### Dependence of the volume per atom of Si3N4 (I-43d) on the strain along [001] under uniaxial stress

At what strain along [001] under uniaxial stress does the volume per atom of Si3N4 (I-43d) come to 9.57 Å³, within 0.01 Å³? To find out, calculations were run with PET-OMAD-S in UPET. Calculations are available only at the settings -1.5, 0, +1.5 and +3 %.

A first calculation at 0 % gives a value of 9.62 Å³.

It is established that stretching a crystal usually gives it more volume. Since the value so far is too high, the search moved to -1.5 %, where the calculation gave 9.57 Å³. This meets the target of 9.57 Å³ within the tolerance, and the search concludes after two runs.